The aim was to find the biaxial strain in the (001) plane at which the minimum direct gap of CaCl2 (fluorite) came to 4.607 eV, within 0.007 eV. The runs used PBEsol in Elk 10.4.9. Only a fixed set of settings was available for the simulations: 0, +1, +2 and +3 %.

At 0 %, the starting point, the result was 4.696 eV. Since the first run, at one end of the settings, had landed too high, the remaining candidates all lay on one side of it. The calculation at +1 % followed and returned 4.651 eV. A linear estimate from the last two runs put the target near +2.0 %, so the run was made at +2 %, the closest setting available. It gave 4.603 eV. This matched 4.607 eV closely enough, and the search was complete.